### Adjusting the biaxial strain in the (001) plane to obtain a target band gap for MgO (rock salt)

The question addressed here was at which biaxial strain in the (001) plane the band gap of MgO (rock salt) would equal 4.74 eV to within 0.01 eV. It was answered with PBE calculations in FLEUR MaX-R8.1. The grid of settings comprised -2.4, -1.6, -0.8 and 0 % only.

At −0.8 %, the initial calculation yielded 4.58 eV. The result fell short of the target. With only one point available, the direction of change was unknown, and a further run at −1.6 % gave 4.66 eV.

A straight line through the last two runs reached the target at about −2.40 %. The nearest available setting was −2.4 %, which gave 4.74 eV. This was within the tolerance, and the search ended.